Using Quantum ESPRESSO 7.5 with PBEsol, a series of runs for NbPSe (Immm) was made to locate the thickness of a film with (100) faces that gives a work function of 4.54 eV to within 0.03 eV. Runs are restricted to 3.4, 5.1, 6.9 and 8.6 Å.

At 3.4 Å, the initial value is 4.35 eV. Here the opening run sat at a limit of the range and came out too low. The search therefore turns to the remaining side, where 6.9 Å gives 4.82 eV. With the target enclosed by the values at 3.4 Å and 6.9 Å, an intermediate setting, 5.1 Å, is chosen, yielding 4.55 eV. That is close enough to 4.54 eV, and the search concludes after three runs.